Mean nearest-neighbour distance of Si13Ge (R3m) as a function of biaxial strain in the (0001) plane

We search for the biaxial strain in the (0001) plane that brings the mean nearest-neighbour distance of Si13Ge (R3m) to 2.330 Å. The tolerance is 0.001 Å. All runs use PET-OMAD-S in UPET. Runs are possible only at -2, -1, 0, +1 and +2 %.

The search begins with a run at 0 %, which gives 2.354 Å. So far the result is too high. Since stretching a crystal usually moves its atoms apart, the next run uses -2 %. The result is 2.330 Å. This result meets the target. The search stops after two runs.